Among 10 crystals of space group P2_13, we seek one with a formation energy of -0.62 eV/atom within 0.05 eV/atom. The calculations use PBE+U as implemented in VASP, one candidate at a time. We list the candidates together with their known mean atomic masses.

\begin{tabular}{lr}
\hline
candidate & mean atomic mass (u) \\
\hline
CoAgF4 & 40.5 \\
Cs2RbCoO3 & 65.5 \\
MnSiO4 & 24.5 \\
CsMnBO3 & 41.1 \\
RbMnBO3 & 33.2 \\
RbK2VO3 & 37.5 \\
CrTlSiO4 & 49.8 \\
EuRhGe & 109.2 \\
TlFeSiO4 & 50.3 \\
EuRhP & 95.3 \\
\hline
\end{tabular}

The choice of candidates follows a trend in earlier results for crystals of space group P2_13. There, a higher mean atomic mass mostly comes with a higher formation energy.

CrTlSiO4 is calculated first. The result is -2.26 eV/atom. The value lies below the target, so we move to a higher mean atomic mass. EuRhGe has 109.2 u and gives -0.64 eV/atom. This lies within the tolerance, so this crystal is the one looked for.